In this example, runs with rev-vdW-DF2 in VASP 6.6.1 are made at different settings of biaxial strain in the (0001) plane until the volume per atom of CoCl2 (R-3m) lies within 0.030 Å³ of 19.340 Å³. Runs can be carried out at -2.25, -1.5, -0.75 and 0 %, and at no other setting.

The first run, at 0 %, gives 19.937 Å³. Result so far: too high. Physical basis for the next step: stretching a crystal usually gives it more volume. Next setting: −1.5 %, giving 19.530 Å³. A straight line through the last two points puts the target near −2.20 %. We run at −2.25 %, the nearest available setting, and obtain 19.323 Å³. This is within the tolerance, so the search ends.

The table that follows summarizes every run above, ordered as performed.

| strain (%) | volume per atom (Å³) |
|---|---|
| 0 | 19.937 |
| −1.5 | 19.530 |
| −2.25 | 19.323 |